## Solution: the biaxial strain in the (110) plane needed for a given minimum direct gap of PbTe (rock salt)

Problem: find the biaxial strain in the (110) plane for which the minimum direct gap of PbTe (rock salt) is 1.39 eV, within 0.01 eV. Method: calculations with GLLB-SC, carried out in GPAW. The geometry of each crystal was taken from a previous relaxation with PBE. Calculations can only be carried out at the following settings: -1.5, -1, -0.5 and 0 %.

The search begins with a run at 0 %, which gives 1.56 eV. Next comes -0.5 %, which gives 1.51 eV. It is chosen because the first run, made at the extreme setting, gave a value that was too high, so only settings on the opposite side are left to try. A linear estimate based on the last two runs gives about -1.70 %. Running at the nearest setting, -1.5 %, yields 1.39 eV. No more runs are needed, since this result is within the tolerance of the target.